We want the pressure that brings the density of AlMoN2 (P-3m1) to 6.935 g/cm³. A deviation of up to 0.006 g/cm³ is accepted. The runs use PBEsol, in Quantum ESPRESSO 7.5. The available settings are 0, 1.5, 3 and 6 GPa. No others can be run.

We start at 6 GPa. The result is 7.018 g/cm³. So far the value is too high. Since pressure raises the density, the search moves to 3 GPa. The result is 6.954 g/cm³. On a straight line through the last two results, the target lies at about 2.1 GPa. At 1.5 GPa, the nearest available setting, we get 6.922 g/cm³. No setting meets the target. The settings 1.5 GPa and 3 GPa are neighbours, and 6.935 g/cm³ falls between their results. Both miss the tolerance. The nearer is 1.5 GPa, with 6.922 g/cm³. Linear interpolation puts the target at roughly 2.1 GPa.